The task is to find the strain along [0001] under uniaxial stress that gives NiBi (NiAs type) a uniaxial stress of −0.7 GPa within 0.2 GPa. Each run is a PET-OMAD-S calculation in UPET 0.3.1. Runs are restricted to the following settings: -2, -1, +1 and +2 %.

The first run, at +1 %, gives 0.7 GPa.

So far the value is too high. The next setting follows from the fact that more stretching needs more tensile stress, which points to −2 %. Its result is −1.7 GPa.

The straight line through the two most recent points crosses the target at about −0.8 %. Running at −1 %, the nearest option, gives −0.8 GPa.

That meets the target within the tolerance, and the search ends there.